We are looking for a crystal among 16 films that contain tungsten with a density of states near the Fermi level of 0.45 states/eV per atom, give or take 0.02 states/eV per atom. Each candidate is calculated in turn with PBEsol in the unnamed code. We start from the mean nearest-neighbour distance of the candidates, which earlier calculations have already provided.

| candidate | crystal structure | film | mean nearest-neighbour distance (Å) |
|---|---|---|---|
| WP2(010) | C2/m | 6.3 Å | 2.37 |
| VW2Si6(010) | C2/m | 9.0 Å | 2.52 |
| Mn2Ni5W3(110) | – | 9 Å, Mn at the surface | 2.52 |
| AlW2(001) | Fmmm | 13.1 Å | 2.65 |
| Rh2WO6(001) | P4_2/mnm | 18.0 Å | 1.93 |
| W2Mo(10-10) | CdI2 type | 15.4 Å | 2.64 |
| W2SiGe(11-20) | P-6m2 | 7.8 Å | 2.49 |
| YWO4(010) | Cmmm | 3.4 Å | 2.02 |
| WMoC(001) | P2_12_12 | 12.0 Å | 2.07 |
| TaW(100) | Cmmm | 11.2 Å | 2.70 |
| TiW(001) | P2_1/m | 15.4 Å | 2.63 |
| Nb5W2(100) | I4/mmm | 4.8 Å | 2.63 |
| CoW(11-20) | WC type | 8.1 Å | 2.46 |
| VCo2WSi2(010) | Pmc2_1 | 13.6 Å | 2.32 |
| Ta4W(100) | I4/m | 10.9 Å | 2.72 |
| W3Si5Ge(010) | Fmm2 | 6.8 Å | 2.52 |

For films that contain tungsten, earlier results suggest that the mean nearest-neighbour distance and the density of states near the Fermi level tend to rise together: a larger mean nearest-neighbour distance mostly means a higher density of states near the Fermi level. That guides which candidate to try.

We start with W3Si5Ge(010), which gives 0.69 states/eV per atom. The result is above the target, so we move to a smaller mean nearest-neighbour distance and try VCo2WSi2(010), at 2.32 Å. It gives 0.95 states/eV per atom. The result for VCo2WSi2(010) moved away from the target, against the rule of thumb, so the mean nearest-neighbour distance is not all that counts here. We carry on with the search. To bring the value down, we choose a crystal with a smaller mean nearest-neighbour distance, namely YWO4(010) (2.02 Å). The result is 0.58 states/eV per atom. That is too high. The next candidate, Rh2WO6(001), has a smaller mean nearest-neighbour distance (1.93 Å) and gives 0.44 states/eV per atom. So this crystal matches within the tolerance, and the search stops here.